We are looking among 12 crystals that contain cadmium for one with a formation energy of -0.8312 eV/atom, give or take 0.0700 eV/atom. Each candidate is calculated separately with PET-MAD-S 1.6+D3(BJ) in UPET.

The mean atomic mass of each candidate is already known and listed here.

| candidate | structure | mean atomic mass (u) |
|---|---|---|
| ZnCd2Te3 | Cmc2_1 | 112.2 |
| CdCl2 | P-4m2 | 61.1 |
| MgCdHgTe3 | C222 | 120.0 |
| CdHg4Te5 | R3m | 155.3 |
| Cd3HgSe3S | Pm | 100.8 |
| Y2CdS4 | spinel | 59.8 |
| K2CdCl2F2 | P4/mmm | 42.8 |
| Zn2Cd2TeSe2S | P3 | 84.1 |
| Mg2Cd2Te2SeS | Pmm2 | 80.0 |
| Cd7Se2S5 | I-4m2 | 78.9 |
| Mg3Cd5Te8 | Pm | 103.5 |
| CdAg2GeTe4 | I-42m | 113.9 |

In earlier results for crystals that contain cadmium, the formation energy was mostly higher where the mean atomic mass was higher. This tells us which candidate to try next.

1. First up is MgCdHgTe3, which gives -0.5989 eV/atom.
2. Too high, which points to a lower mean atomic mass. ZnCd2Te3, at 112.2 u, gives -0.5455 eV/atom.
3. That run for ZnCd2Te3 moved away from the target. Mean atomic mass does not settle it by itself, and we carry on. Since that is too high, we choose Cd3HgSe3S, with a lower mean atomic mass of 100.8 u, and obtain -0.6407 eV/atom.
4. The linear estimate from the last two results is a mean atomic mass of about 78.0 u. Of those left, Cd7Se2S5 is nearest at 78.9 u: -0.8183 eV/atom.

Cd7Se2S5 gives -0.8183 eV/atom, close enough to -0.8312 eV/atom, and we stop after four runs.